**Searching crystals that contain cadmium for a wanted formation energy**

This search covers 9 crystals that contain cadmium. The goal is a formation energy of −0.88 eV/atom, within 0.07 eV/atom. Candidates are calculated one at a time with SevenNet-0 in SevenNet.

Earlier calculations give the volume per atom of every candidate. These values are listed below.

\begin{tabular}{lrr}
\hline
candidate & structure & volume per atom (Å³) \\
\hline
Cd3Te2Se & I4/mmm & 27.5 \\
MgZn3Cd2O6 & C2 & 13.8 \\
CdTiO3 & Pnma & 11.4 \\
MgCd4HgSe6 & Cm & 29.6 \\
Mg2Zn3CdO6 & P31m & 13.0 \\
Mg3CdF8 & Cmmm & 12.4 \\
MgCd2SeS2 & P3m1 & 26.4 \\
HfCdO3 & Cm & 12.9 \\
Mg2Zn3Cd2O7 & R3m & 13.6 \\
\hline
\end{tabular}

Earlier results for crystals that contain cadmium show a trend. Those with a larger volume per atom mostly have a higher formation energy. We use this to choose the next candidate.

1. The first candidate is CdTiO3. Its formation energy comes out as −2.27 eV/atom.
2. Too low. We move to a larger volume per atom and choose MgCd2SeS2 (26.4 Å³). The result is −0.86 eV/atom.

This crystal meets the tolerance. The search ends after two runs.